Screening of films that contain gallium by ionisation energy

A crystal with an ionisation energy of 5.6 eV (tolerance 0.1 eV) is sought among 14 films that contain gallium. Each candidate is calculated in turn, using PBE in Quantum ESPRESSO.

The table below lists the band gap for each candidate, as obtained in earlier calculations.

| candidate | crystal structure | film | band gap (eV) |
|---|---|---|---|
| AlGaWO6(100) | P-42_1m | 6.9 Å | 2.019 |
| VGaC2(10-10) | P6_3mc | 5.7 Å | 0.578 |
| AlGaO3(10-11) | R-3 | 4.1 Å | 2.455 |
| Al2GaAs2P(010) | Cm | 6.0 Å | 0.401 |
| Ga3AlN4(11-20) | P3m1 | 6.4 Å | 1.932 |
| Al2Ga2InAs5(11-20) | R3m | 6.2 Å | 0.395 |
| GaIn4Sb3As2(11-20) | R3m | 9.0 Å | 0.661 |
| Ga3SbAsP(11-20) | P3m1 | 6.2 Å | 0.364 |
| GaInAsP(100) | Pmn2_1 | 6.2 Å | 0.628 |
| Ga3InO6(100) | – | 12 Å, In at the surface | 2.061 |
| GaInS3(10-10) | R32 | 3.7 Å | 1.773 |
| AlGaInN3(100) | – | 10 Å, Ga at the surface | 1.026 |
| Ga4As3P(11-20) | R3m | 8.0 Å | 1.130 |
| Al2GaSb3(11-20) | P3m1 | 8.8 Å | 0.757 |

Previous results show that, for films that contain gallium, the band gaps and ionisation energies mostly rise together: a larger band gap goes with a higher ionisation energy. The choice was made accordingly.

GaInAsP(100) is calculated first: 5.2 eV. This is too low, so a crystal with a larger band gap is taken next: AlGaInN3(100), with 1.026 eV. It gives 5.5 eV. With this result the search ends, since this crystal is the one being looked for.